The question: which of 11 crystals of two elements has a band gap of 3.043 eV, within 0.200 eV? We calculate the band gap with RPBE in Quantum ESPRESSO, one candidate at a time. The crystal structures had been relaxed beforehand, using PBE. Here are the candidates with their known mean atomic mass:

\begin{tabular}{lr}
\hline
candidate & mean atomic mass (u) \\
\hline
PdSe (P4\_2/m) & 92.70 \\
GeO2 (P6\_222) & 34.88 \\
RbAu (CsCl type) & 141.22 \\
SiO2 (P6\_222) & 20.03 \\
CO2 (P6\_222) & 14.67 \\
SnO2 (P6\_222) & 50.24 \\
HfO2 (Pca2\_1) & 70.16 \\
ZrC (rock salt) & 51.62 \\
ZnPb (CsCl type) & 136.29 \\
TeS3 (Im-3m) & 55.95 \\
ZrO2 (I4\_1/amd) & 41.07 \\
\hline
\end{tabular}

Among crystals of two elements, a higher mean atomic mass mostly goes with a smaller band gap, according to earlier results. That helps us pick the next candidate.

Our first calculation, for ZnPb, gives 0.000 eV. Below the target, so we choose PdSe, whose mean atomic mass of 92.70 u is lower, and obtain 0.000 eV. Since the result is below the target, we pick GeO2, with a lower mean atomic mass of 34.88 u. Result: 2.990 eV. That is within the tolerance, so the search is over.